Here is the question. At which biaxial strain in the (001) plane does the in-plane stress of ScAl (CsCl type) reach -1.088 GPa, within 0.100 GPa? We answer it with PBEsol calculations in Quantum ESPRESSO 7.5. The catch is that runs exist for -2.4, -1.2, +1.2 and +2.4 % and for nothing in between.

We start at +1.2 %. The result is 0.766 GPa.

The value came out too high. What we know is that more stretching needs more tensile stress. So -2.4 % is the sensible next step. It gives -1.141 GPa.

This is close enough to -1.088 GPa. We are done, after two runs.